For SiGeC (Ima2), the volume per atom depends on pressure. Which value gives 12.8 Å³, within 0.1 Å³? PET-OMAD-S calculations in UPET decide. Each run must use one of the listed settings. These are 0, 3, 6 and 9 GPa.

The search begins at 3 GPa, with a result of 13.2 Å³. Here the result is too high. It is known that pressure lowers the volume per atom. Following this, we try 9 GPa. It yields 12.6 Å³.

Draw a straight line through the last two results. It hits the target at about 7.0 GPa. We run the nearest setting, 6 GPa, and get 12.8 Å³. This is within the tolerance. The search ends.